Here it is shown how one of 10 crystals that contain tantalum can be found with a formation energy within 0.100 eV/atom of -0.868 eV/atom. Each calculation is made with r2SCAN in VASP and covers a single candidate. The table below gives the volume per atom for each candidate, as obtained in earlier calculations.

<table>
<tr><th>candidate</th><th>volume per atom (Å³)</th></tr>
<tr><td>TaB2 (P6_3/mmc)</td><td>9.76</td></tr>
<tr><td>TaNb4W2Mo3 (Amm2)</td><td>16.79</td></tr>
<tr><td>TaNbO5 (P1)</td><td>12.88</td></tr>
<tr><td>TaVMo2P4 (Pmm2)</td><td>14.50</td></tr>
<tr><td>Hf2TaAlO8 (I-4)</td><td>10.42</td></tr>
<tr><td>Ta2O5 (C2/c)</td><td>12.03</td></tr>
<tr><td>Ba2ScTaO6 (Pmm2)</td><td>14.11</td></tr>
<tr><td>Ta3Nb3Al4 (Amm2)</td><td>16.94</td></tr>
<tr><td>SrTaNO2 (P4mm)</td><td>13.54</td></tr>
<tr><td>TaWMo (Fmm2)</td><td>16.45</td></tr>
</table>

From earlier results it is known that, for crystals that contain tantalum, the formation energy is mostly higher when the volume per atom is larger. This rule, which is limited to crystals that contain tantalum, is followed here.

First, Ta2O5 is calculated, and a value of -3.114 eV/atom is found. The value is too low. The next candidate is therefore TaWMo, whose volume per atom of 16.45 Å³ is larger, and -0.077 eV/atom is found for it. A straight line through the last two results puts the target at a volume per atom of about 15.30 Å³. Of the remaining candidates, TaVMo2P4 comes nearest, with 14.50 Å³, and gives -0.812 eV/atom. The target, -0.868 eV/atom, is met within the tolerance, so the search ends with this crystal after three runs.